Screening of elemental crystals for a wanted longitudinal speed of sound

Which of 12 elemental crystals has a longitudinal speed of sound of 4.01 km/s, within 0.10 km/s, is determined with CHGNet 0.3.0 in the chgnet package, the longitudinal speed of sound being calculated for one candidate at a time.

The table below lists the mean nearest-neighbour distance of the candidates as known from earlier calculations.

| candidate | mean nearest-neighbour distance (Å) |
|---|---|
| Hf (fcc) | 3.164 |
| Ru (hcp) | 2.670 |
| Ti (P6/mmm) | 2.718 |
| Si (I4/mmm) | 2.370 |
| Si (R-3) | 2.339 |
| Zr (P6/mmm) | 2.991 |
| Co (fcc) | 2.478 |
| Ti (hcp) | 2.890 |
| Pd (fcc) | 2.795 |
| C (P6_3/mmc) | 1.544 |
| Al (P6_3/mmc) | 2.838 |
| Pt (R-3m) | 2.807 |

Earlier results for elemental crystals show that a larger mean nearest-neighbour distance mostly goes with a lower longitudinal speed of sound. This is used to guide the choice.

A longitudinal speed of sound of 5.45 km/s is obtained for the first candidate, Ru.

This is too high, so a crystal with a larger mean nearest-neighbour distance is taken next: Ti (hcp), with 2.890 Å. It gives 4.54 km/s.

Linear estimation from the last two results gives a mean nearest-neighbour distance of about 3.018 Å. The nearest remaining candidate, Zr (2.991 Å), is calculated and gives 4.09 km/s.

With this result, the search is concluded. This crystal meets the target.